One by one, 10 crystals of space group R32 can be calculated with PBEsol in VASP. The question is which of them has a formation energy of -0.928 eV/atom, within 0.100 eV/atom. Earlier calculations give the mean nearest-neighbour distance of each candidate, as listed below.

| candidate | mean nearest-neighbour distance (Å) |
|---|---|
| SrSc2NbO6 | 2.0033 |
| SrHfFe2O6 | 1.9843 |
| LuAlO3 | 1.9892 |
| Sc5BN6 | 1.8596 |
| InCu5 | 2.5858 |
| Mg3Zn3Se4O2 | 2.2808 |
| V3Cr3Si2 | 2.3404 |
| Ca6Ti2ZnCoO12 | 2.0663 |
| Ta3Nb3Sn2 | 2.7057 |
| Hg2GePbO6 | 2.0433 |

A pattern from earlier results for crystals of space group R32 helps here: those whose mean nearest-neighbour distance is larger mostly have a formation energy that is higher.

Calculated first, SrHfFe2O6 yields a formation energy of -2.198 eV/atom.

Since the result is too low, the search turns to Mg3Zn3Se4O2, whose mean nearest-neighbour distance is larger at 2.2808 Å. Its result is -0.936 eV/atom.

That is close enough to the target to end the search, after two runs, with this crystal.